## Finding the pressure that gives LaYGa2O6 (P4/mmm) a chosen band gap

At which pressure does LaYGa2O6 (P4/mmm) reach a band gap of 3.04 eV, within 0.01 eV? We determine this by PBE calculations with Quantum ESPRESSO. Each run must use one of the settings 0, 3, 6 and 12 GPa. Other settings are not available.

At 3 GPa, the first calculation gives 3.06 eV. That is too high. With one run we cannot tell which way to go, so a second run is made at 0 GPa. It gives 3.04 eV. The result is within the tolerance, which completes the search. In total we made two runs.